Which pressure gives Li2S (antifluorite) the wanted Young's modulus

At which pressure does the Young's modulus of Li2S (antifluorite) reach 97.4 GPa, within 3.0 GPa? We answer this with PET-OMAD-S calculations in UPET 0.3.1. Only the settings 0, 5, 10, 15 and 20 GPa are available for runs.

At 20 GPa, the first calculation yields 142.4 GPa.

The first result, taken at an end of the range, was too high. This leaves only one direction open. Running with 10 GPa gives 121.8 GPa.

The linear estimate from the last two runs is about -1.8 GPa. We use the closest setting, 0 GPa, and get 73.4 GPa.

A straight line through the last two runs reaches the target at about 5.0 GPa. The nearest available setting is 5 GPa, which gives 99.1 GPa.

This meets the target of 97.4 GPa within the tolerance, and the search stops.